## A crystal with a set transverse speed of sound, chosen from crystals that contain tantalum

The task is to find, among 12 crystals that contain tantalum, a crystal whose transverse speed of sound lies within 0.1 km/s of 2.5 km/s. Candidates are calculated one after the other with HSE06 in the unnamed plane-wave code. The table below gives the known mean atomic mass of each candidate.

\begin{tabular}{lrr}
\hline
candidate & structure & mean atomic mass (u) \\
\hline
TaW2Mo3 & P4/mmm & 139 \\
TaAl10W & P312 & 53 \\
Ta3Pd & Pm-3n & 162 \\
HfTaAl4 & F-43m & 78 \\
ZrTaC2 & P-3m1 & 74 \\
TaNb2N3 & R32 & 68 \\
Ta2AlRu3 & P4/mmm & 115 \\
Ta3MoN4 & P-6m2 & 87 \\
TaW2Mo & Heusler & 161 \\
TaNb3B4 & Pm-3m & 63 \\
Ta2Al3Ir & P6\_3/mmc & 106 \\
TaNbN & P4/nmm & 96 \\
\hline
\end{tabular}

Since earlier results for crystals that contain tantalum show that those with a higher mean atomic mass mostly have a lower transverse speed of sound, the mean atomic mass of each candidate offered a guide to where its transverse speed of sound would lie. For the first candidate, ZrTaC2, the calculated transverse speed of sound is 4.6 km/s. The result lies above the target. The next candidate therefore has a higher mean atomic mass: Ta3Pd, at 162 u, which gives 2.5 km/s. The crystal therefore meets the condition, and no further candidates need to be checked.